This search covers 15 crystals that contain indium. It seeks a density of states near the Fermi level of 0.508 states/eV per atom (tolerance 0.020 states/eV per atom) and calculates it with PBE in CP2K 2026.2 for one candidate at a time. The table lists the mean nearest-neighbour distance of every candidate, taken from earlier calculations.

```
candidate,structure,mean nearest-neighbour distance (Å)
InN,WC type,2.40
Y4InPd4Bi,P4/m,2.89
Zn2GaInNi4,Pmmm,2.54
InCu2Au,F-43m,2.76
InAuSn2,P-3m1,2.94
InNiPd2,F-43m,2.73
InB4Sb5,R3m,2.37
AlIn2As2N,Cm,2.21
LiIn2Rh,Heusler,2.84
In3Ag3SnSb,Pm,2.89
In3CoAg2Sn2,Pm,2.74
Ca4InBi,P4mm,3.26
AlInO2,R-3m,2.17
In4Sb2PN,R3m,2.55
InCuH2O2,P-4m2,1.47
```

The choice is guided by earlier results for crystals that contain indium: where the mean nearest-neighbour distance is larger, the density of states near the Fermi level is mostly higher as well. The search starts with InCu2Au, which gives 0.281 states/eV per atom. Too low, so next is Ca4InBi, with its larger mean nearest-neighbour distance (3.26 Å). It comes out at 0.720 states/eV per atom. On a straight line through the last two points, the target lies near a mean nearest-neighbour distance of 3.02 Å. InAuSn2 (2.94 Å) is nearest and yields 0.374 states/eV per atom. Outcome: no match. The results and the search rule set a window for mean nearest-neighbour distance from 2.94 Å to 3.26 Å. No untried candidate lies in the window. The closest result was 0.374 states/eV per atom, for InAuSn2.